Adjusting the biaxial strain in the (001) plane until NbAl2Ni (I-4m2) has the required density

Goal: find the biaxial strain in the (001) plane at which NbAl2Ni (I-4m2) has a density of 5.752 g/cm³ (±0.010 g/cm³). All runs used PBE in CP2K 2026.2. Runs are only available at -1.5, 0, +1.5 and +3 %.

Starting at +1.5 %: 5.686 g/cm³. Stretching a crystal usually lowers its density. With the current value too low, that points to -1.5 %, and the run there gives 5.833 g/cm³.

A straight line through the last two runs reaches the target at about +0.2 %. The nearest available setting is 0 %, which gives 5.757 g/cm³. This is within the tolerance, and the search is done.